Which of 10 crystals of space group Imm2 reaches a bulk modulus of 53 GPa, within 2 GPa? Candidates are calculated one after another with PET-OMat-S in UPET. Earlier calculations provide the following volumes per atom for the candidates.

| candidate | volume per atom (Å³) |
|---|---|
| AlIn2SbAs2 | 29.7 |
| Ge9Sn | 25.1 |
| FeCoPd | 12.0 |
| Ga2In3Sb3As2 | 31.1 |
| Cd2HgSe2S | 28.9 |
| In2BSb3 | 29.4 |
| Ge2Sn3Pb | 33.3 |
| MgZnCd2Se4 | 27.5 |
| GeSn3C2 | 20.1 |
| ZnHg2SeS2 | 25.7 |

Earlier results for crystals of space group Imm2 mostly pair a larger volume per atom with a lower bulk modulus. The next candidate is chosen on that basis. AlIn2SbAs2 is calculated first and gives 49 GPa. The result is below target. Next is In2BSb3, with a smaller volume per atom of 29.4 Å³, giving 49 GPa. MgZnCd2Se4 follows, chosen for its smaller volume per atom of 27.5 Å³. Result: 46 GPa. The result for MgZnCd2Se4 moved away from the target, against the rule of thumb. Volume per atom is not the only factor. To raise the value, Ge9Sn (volume per atom 25.1 Å³, so smaller) is tried: 53 GPa. With this result inside the tolerance, this crystal is the answer. The search ends.